At which strain along [001] under uniaxial stress does the transverse strain of In2Ge2O7 (C2/m) come to 0.435 %, within 0.080 %? We answer this with calculations using MACE-MPA-0+D3(BJ) in MACE. Only the settings -2.4, -1.2, +1.2 and +2.4 % were available for the calculations.

We start at +1.2 %, which gives −0.405 %.

The value so far is too low. Since a crystal that is stretched in one direction usually shrinks across it, the next setting should lie on the side that corrects this, so we try −2.4 %, which gives 0.856 %.

Drawing a straight line through the last two results, we expect the target at about −1.2 %. The nearest setting we can use is −1.2 %. It gives 0.419 %.

That meets the target: at −1.2 % the value is 0.419 %, after three runs in total.